# Identifying a crystal with a specified change in volume per atom among point defects in crystals that contain sulfur

We sought the crystal among 12 point defects in crystals that contain sulfur whose change in volume per atom is −0.858 %, within 0.100 %. The change in volume per atom was calculated for one candidate at a time with SevenNet-0+D3(BJ) in SevenNet.

For each candidate, the distance to the site's neighbours has been calculated previously. The values are collected below.

| candidate | crystal structure | defect | mean distance to neighbours (Å) |
|---|---|---|---|
| Mo2Se3S | P3m1 | P-doped, cell of 24 atoms | 2.424 |
| Ga3Se2S | P3m1 | Bi-doped, cell of 36 atoms | 2.684 |
| Pd3P2S8 | P-3m1 | 16.7% In | 2.649 |
| ZrHfS4 | P-3m1 | Ti-doped, cell of 54 atoms | 2.456 |
| TiSnSeS3 | P3m1 | Sb-doped, +1.6% biaxial strain in the (0001) plane, cell of 24 atoms | 2.757 |
| Ga4Se3S | P3m1 | Sn-doped, cell of 32 atoms | 2.616 |
| GaIn3Se3S | P3m1 | P-doped, cell of 32 atoms | 2.537 |
| SnS2 | CdI2 type | 11.1% Al, −2.4% biaxial strain in the (0001) plane | 2.439 |
| Hf3Se2S4 | Cm | Bi-doped, cell of 27 atoms | 3.021 |
| HfSeS | P-3m1 | Ge-doped, cell of 24 atoms | 2.496 |
| Ga4TeSe2S | P2/m | 12.5% Cl | 2.518 |
| NaH3SO5 | Cc | 5% N | 1.035 |

Earlier results for point defects in crystals that contain sulfur show that those with a larger distance to the site's neighbours mostly have a larger change in volume per atom. This trend guides the choice of candidates. For the first candidate, Ti-doped ZrHfS4, the change in volume per atom came out as −0.989 %. To raise the result, the next candidate needed a larger distance to the site's neighbours. Ga4TeSe2S with 12.5% Cl, with 2.518 Å, gave −0.792 %. It is therefore the crystal that was looked for. The search required two runs.